Search across 12 crystals that contain tin. Target density: 7.86 g/cm³ ± 0.10 g/cm³. Each candidate is run with PBE in the unnamed code. Mean atomic mass is already known for all candidates:

```
candidate           mean atomic mass (u)
MnSn3 (Fm-3m)                      102.8
SnO3 (P2_1/m)                       41.7
Ta2Sn3 (P-3m1)                     143.6
Sn2Sb3Te (P-3m1)                   121.7
SnPb3O4 (I4mm)                     100.5
GeSn2P2 (I4/mmm)                    74.4
ScSn3Se (P-6m2)                     96.0
TaSnO (P4/mmm)                     105.2
PdSn2S4 (I4/mmm)                    67.4
ZnSnN2 (Pna2_1)                     53.0
Sn3C (Pm-3n)                        92.0
Cu2ZnSnSe4 (I-42m)                  78.4
```

Among crystals that contain tin, earlier results link a higher mean atomic mass to a higher density in most cases. The search uses this to pick the next candidate.

First candidate: SnO3. Density: 5.29 g/cm³. This lies below the target. A crystal with a higher mean atomic mass is tried next: Sn3C, at 92.0 u. The result is 6.64 g/cm³. Line through the last two results: mean atomic mass ≈ 137.5 u. Nearest candidate left is Ta2Sn3 at 143.6 u. It gives 10.02 g/cm³. The last two points, joined by a straight line, reach the target at mean atomic mass ≈ 110.6 u. Next TaSnO (105.2 u): 8.24 g/cm³. From a linear estimate, the target lies at a mean atomic mass of about 97.0 u. ScSn3Se has 96.0 u and yields 6.00 g/cm³. A straight line through the last two results puts the target at a mean atomic mass of about 103.6 u. Closest remaining: MnSn3 (102.8 u), giving 7.81 g/cm³. This crystal meets the target within tolerance. The search stops here.